We search 15 crystals of three elements for one with a minimum direct gap of 1.029 eV within 0.100 eV, calculating the minimum direct gap with PBE in CP2K 2026.2 for one candidate at a time. A relaxation with r2SCAN provides the crystal structures used here.

For every candidate, the mean atomic mass is already known and appears in the following table.

<table>
<tr><th>candidate</th><th>structure</th><th>mean atomic mass (u)</th></tr>
<tr><td>SrSi6N8</td><td>Imm2</td><td>25</td></tr>
<tr><td>Ge2SnO6</td><td>C222</td><td>40</td></tr>
<tr><td>Sr4Nb2O9</td><td>P-3m1</td><td>45</td></tr>
<tr><td>Rb2PdC2</td><td>P-3m1</td><td>60</td></tr>
<tr><td>Al6As5P</td><td>Pm</td><td>47</td></tr>
<tr><td>SiGe3O8</td><td>P2</td><td>31</td></tr>
<tr><td>Cd4CCl4</td><td>I4/mmm</td><td>67</td></tr>
<tr><td>TiGeO4</td><td>Cmmm</td><td>31</td></tr>
<tr><td>ZrTiO4</td><td>Pmma</td><td>34</td></tr>
<tr><td>MgCd2S3</td><td>Imm2</td><td>58</td></tr>
<tr><td>Pb2SeS</td><td>C2/m</td><td>131</td></tr>
<tr><td>BaGe6N8</td><td>Imm2</td><td>46</td></tr>
<tr><td>AlNO4</td><td>P3_121</td><td>17</td></tr>
<tr><td>PbSO3</td><td>P2_1/m</td><td>57</td></tr>
<tr><td>LaAlO3</td><td>R-3c</td><td>43</td></tr>
</table>

Among crystals of three elements, a higher mean atomic mass mostly goes with a smaller minimum direct gap in earlier results. We use this trend to choose the next candidate. We start with ZrTiO4, whose minimum direct gap comes out at 2.202 eV. To bring the value down, we select PbSO3, whose mean atomic mass of 57 u is higher, and obtain 3.307 eV. Here PbSO3 breaks the expected trend, ending further from the target, and mean atomic mass therefore cannot decide alone. The search continues. Since the result is too high, the next candidate has a higher mean atomic mass. For Pb2SeS (131 u), we obtain 0.260 eV. Since the result is too low, the next candidate has a lower mean atomic mass. For Cd4CCl4 (67 u), we obtain 1.009 eV. This crystal meets the requirement, and no further candidates need checking.